# A wanted density of states near the Fermi level among crystals of the Cu3Au type: work so far

This search covers 12 crystals of the Cu3Au type. The target is a density of states near the Fermi level of 0.434 states/eV per atom, with a tolerance of 0.020 states/eV per atom, and I calculate the candidates singly with PBE in PySCF. The crystal structures used here had already been relaxed with PBEsol before I ran these calculations.

Here is the mean atomic mass of every candidate, known in advance.

```json
[
  {"candidate": "GdPt3", "mean atomic mass (u)": 186},
  {"candidate": "AgPt3", "mean atomic mass (u)": 173},
  {"candidate": "Al3Cu", "mean atomic mass (u)": 36},
  {"candidate": "Fe3Si", "mean atomic mass (u)": 49},
  {"candidate": "Co3Ir", "mean atomic mass (u)": 92},
  {"candidate": "GaFe3", "mean atomic mass (u)": 59},
  {"candidate": "Al3Ag", "mean atomic mass (u)": 47},
  {"candidate": "LiPt3", "mean atomic mass (u)": 148},
  {"candidate": "MnPt3", "mean atomic mass (u)": 160},
  {"candidate": "InPt3", "mean atomic mass (u)": 175},
  {"candidate": "MnNi3", "mean atomic mass (u)": 58},
  {"candidate": "LiAl3", "mean atomic mass (u)": 22}
]
```

For crystals of the Cu3Au type, the density of states near the Fermi level is mostly higher where the mean atomic mass is higher, according to earlier results. This guided my choice.

First I calculated GdPt3, and the density of states near the Fermi level is 0.660 states/eV per atom. Since the result is too high, I moved to MnPt3, whose mean atomic mass is lower at 160 u. The result is 0.749 states/eV per atom. The result for MnPt3 moved away from the target, against the rule of thumb, so the mean atomic mass is not all that counts. I continue the search. Since the result is too high, I moved to Co3Ir, whose mean atomic mass is lower at 92 u. The result is 1.428 states/eV per atom. Against the rule of thumb, Co3Ir took the result further from the target. The mean atomic mass is clearly not the only factor, and the search goes on. Since the result is too high, I moved to LiAl3, whose mean atomic mass is lower at 22 u. The result is 0.311 states/eV per atom. Drawing a straight line through the two latest results suggests a mean atomic mass of roughly 30 u. The closest remaining crystal is Al3Cu, at 36 u, which yields 0.350 states/eV per atom. From a linear estimate over the last two runs, the mean atomic mass should be about 66 u. The closest remaining candidate is GaFe3 at 59 u, which gives 0.432 states/eV per atom. This crystal meets the target of 0.434 states/eV per atom, and I stopped the search here.